In this example, the question is which of 11 crystals that contain calcium has a static permittivity of 14.0, within 0.4. We calculate the static permittivity for one candidate at a time, using LDA in Quantum ESPRESSO 7.5. Before we start, let's look at the minimum direct gap of each candidate, as found in earlier calculations.

```
candidate,minimum direct gap (eV)
CaClF (P4/nmm),5.3
CaTe (rock salt),2.3
CaO (rock salt),3.8
CaF2 (fluorite),7.6
CaClF (half-Heusler),6.0
Ca5ZnO6 (P-3m1),3.6
Ba2CaWO6 (I4/m),3.0
CaSe (rock salt),2.7
CaHF (half-Heusler),4.8
BaCaCl2F2 (P4mm),4.7
CaZrO3 (P3m1),3.7
```

For crystals that contain calcium, earlier results show a common pattern: when the minimum direct gap is larger, the static permittivity is mostly lower. Let's use that to pick candidates.

As a first try, Ba2CaWO6 gives 24.7.

The value lies above the target. A crystal with a larger minimum direct gap is therefore next: CaClF (half-Heusler), whose minimum direct gap is 6.0 eV. It gives 14.0.

Here we have found the crystal we wanted, after two runs.